The search covers 9 crystals that contain silver. The goal is an elastic constant C11 of 25.0 GPa, within 5.0 GPa. One by one, candidates get a PBE calculation in GPAW.

The volume per atom of every candidate is already known from earlier calculations. Here they are.

```
candidate              volume per atom (Å³)
InAg3 (Cu3Au type)                     18.9
Cs2AgSbBr6 (Fm-3m)                     36.8
TiAg (CsCl type)                       17.7
Cs2AlAgBr6 (Fm-3m)                     32.8
Al2CuAgO4 (P-6m2)                      10.9
InAgSn (half-Heusler)                  26.9
Li3Ag (Fm-3m)                          16.9
Zn2AgAu (Heusler)                      16.1
CeCuAgGe2 (I-4m2)                      19.3
```

For crystals that contain silver, earlier results point one way. When the volume per atom is larger, the elastic constant C11 is mostly lower. That helps decide which candidate to try. We start with Zn2AgAu. The result is 113.5 GPa. Too high. CeCuAgGe2 has a larger volume per atom, namely 19.3 Å³, so it comes next. It gives 146.3 GPa. CeCuAgGe2 breaks the rule of thumb. Its result is further from the target. Other things besides the volume per atom matter. The search continues. To bring the value down, we need a larger volume per atom. Cs2AlAgBr6 has 32.8 Å³ and gives 26.0 GPa. That matches the target of 25.0 GPa. The search ends here, after three runs.